**Finding a crystal with a set electron affinity among films that contain lithium**

This search asks which of 10 films that contain lithium has an electron affinity of 2.879 eV, within 0.100 eV. We calculate the electron affinity with SCAN in VASP 6.6.1, one candidate at a time. A prior relaxation with PBEsol provides the crystal structures for these calculations.

Each candidate already has a band gap from earlier calculations. The table collects these values.

| candidate | crystal structure | film | band gap (eV) |
|---|---|---|---|
| RbNaLi2O2(100) | Pmn2_1 | 6.9 Å | 1.777 |
| LiMgN(101) | – | 12 Å, Li at the surface | 1.557 |
| LiBiTeSe(100) | Pmn2_1 | 6.7 Å | 0.698 |
| Li3Mg4AgN4(101) | – | 12 Å, Ag at the surface | 0.281 |
| LiBeAs(100) | P4/nmm | 3.7 Å | 1.778 |
| LiBr(001) | rock salt | 16.2 Å | 5.834 |
| Li3Bi(0001) | P6_3/mmc | 4.2 Å | 1.091 |
| LiAlBr4(100) | Cmmm | 16.8 Å | 1.187 |
| LiIO3(10-10) | P6_3 | 14.0 Å | 3.954 |
| RbLiSe(100) | P4/nmm | 20.5 Å | 2.721 |

The search draws on a trend from earlier results: films that contain lithium with a larger band gap mostly have a smaller electron affinity.

The search begins with LiMgN(101), which gives 1.772 eV. Since the value is too low, we move to a smaller band gap and calculate Li3Mg4AgN4(101) (0.281 eV), which yields 2.894 eV. That matches the target of 2.879 eV within the tolerance, and the search ends after two runs.